**Locating a crystal with a set formation energy among crystals that contain lithium**

Which of 11 crystals that contain lithium has a formation energy of −0.622 eV/atom, within 0.100 eV/atom? The formation energy is calculated with WC in SIESTA, one candidate at a time.

Values of the volume per atom, taken from earlier calculations, are listed for all candidates.

| candidate | structure | volume per atom (Å³) |
|---|---|---|
| CaLiSb | P4/nmm | 24.532 |
| Li2TaSe2 | P-4m2 | 20.181 |
| Li2MgPb | P6_3/mmc | 22.856 |
| LiYF4 | I4_1/a | 11.980 |
| Li4Zn4PN3 | P-43m | 11.044 |
| Li2TaNbO6 | R3 | 10.580 |
| LiIn2Ge2 | I4_1/amd | 23.117 |
| Li2HfCoP2 | P-4m2 | 15.840 |
| Li3Ag | P6_3/mmc | 16.351 |
| LiCu7O4 | P2/m | 12.419 |
| Ca2LiRuO6 | I4/m | 10.950 |

Earlier results for crystals that contain lithium show that a larger volume per atom mostly goes with a higher formation energy. This guides the choice of candidates.

First candidate: Li2TaNbO6. Its formation energy comes out as −2.854 eV/atom.

The result lies below the target, so Li2TaSe2 is tried next, as its volume per atom is larger (20.181 Å³). It gives −0.422 eV/atom.

Too high. Next is a crystal with a smaller volume per atom: Li3Ag, at 16.351 Å³. It gives −0.141 eV/atom.

The rule of thumb fails for Li3Ag, whose result lies further from the target. The volume per atom is not the only factor. Since the value is too high, we pick a candidate with a smaller volume per atom. That is Li2HfCoP2, at 15.840 Å³, which yields −0.722 eV/atom.

That is close enough to the target, and this crystal is the one looked for.